### Matching a wanted electron affinity across films that contain iodine

Which of 11 films that contain iodine has an electron affinity of 1.362 eV, within 0.100 eV? We calculate the electron affinity for one candidate at a time, with HSE06 in VASP. Before these calculations we relax all structures with PBEsol. Earlier calculations give the band gap of each candidate. The table lists them.

\begin{tabular}{lrrr}
\hline
candidate & crystal structure & film & band gap (eV) \\
\hline
RbI(110) & CsCl type & 15.4 Å & 4.20 \\
NaI(110) & rock salt & 9.1 Å & 4.28 \\
Cs2WI2Cl4(110) & – & 7 Å, I at the surface & 0.32 \\
CsI(001) & rock salt & 15.3 Å & 4.92 \\
MgZnPI(11-20) & P3m1 & 8.5 Å & 2.50 \\
Cs2PtI2Br4(110) & – & 8 Å, I at the surface & 1.75 \\
Sr2IN(11-20) & R-3m & 7.9 Å & 1.64 \\
Sr2ICl3(010) & – & 13 Å, I at the surface & 4.92 \\
Cs2KI3(001) & – & 10 Å, Cs at the surface & 4.53 \\
Cs2IF(100) & P4/mbm & 13.1 Å & 3.27 \\
KI(001) & – & 10 Å, K at the surface & 5.01 \\
\hline
\end{tabular}

Among films that contain iodine, a larger band gap mostly goes with a smaller electron affinity, as earlier results show. This guides our next pick.

The first candidate is NaI(110). Its electron affinity comes out as 2.122 eV. The result lies above the target. The next candidate needs a larger band gap. We take KI(001) (5.01 eV) and get 1.395 eV. That matches the target of 1.362 eV, and we stop here after two runs.